A screen of crystals of space group I4/mmm for a chosen elastic constant C33

We search 14 crystals of space group I4/mmm for an elastic constant C33 of 117.0 GPa, within 20.0 GPa, and calculate the elastic constant C33 for one candidate at a time with PET-OMat-S in UPET.

The table below lists the volume per atom for each candidate, taken from earlier calculations.

| candidate | volume per atom (Å³) |
|---|---|
| YSc2GaN4 | 12.1 |
| Fe3Pd2 | 13.5 |
| K5Sr2Bi3 | 45.4 |
| LaGdB8C4 | 9.3 |
| Ni5B | 10.4 |
| NiPd2Si6 | 15.3 |
| Ir2RuSi6 | 15.6 |
| LaMnBiAs | 25.1 |
| YAl8Au4 | 17.9 |
| Cs5Sr2Bi3 | 53.1 |
| TiMo2 | 15.8 |
| HfTa2C3 | 11.6 |
| Zr3CN2 | 12.4 |
| Ag2PdH4 | 10.7 |

Earlier results show a trend for crystals of space group I4/mmm. When their volume per atom is larger, their elastic constant C33 is mostly lower, so I let this guide the choice. The first candidate is Zr3CN2, and its elastic constant C33 is 466.2 GPa. Since the last value is too high, the next candidate is LaMnBiAs, with a larger volume per atom of 25.1 Å³. We obtain 82.8 GPa. With the result below the target, we turn to a smaller volume per atom. The candidate YAl8Au4 has a volume per atom of 17.9 Å³ and gives 123.6 GPa. That is close enough to 117.0 GPa, and the search ends with this crystal.